For CdCu2SiTe4 (I-42m), the pressure is varied until the minimum direct gap comes to 1.439 eV, within 0.010 eV. The calculations use HSE06 in VASP. Before these calculations, all structures were relaxed with PBEsol. Only the settings 0, 2, 4 and 8 GPa are available for runs.

The first run, at 8 GPa, gives 1.557 eV.

Because the first run sat at the edge of the range and its value was too high, the search can only move in one direction. 4 GPa is next and yields 1.445 eV.

This is within the tolerance, and the search ends after two runs.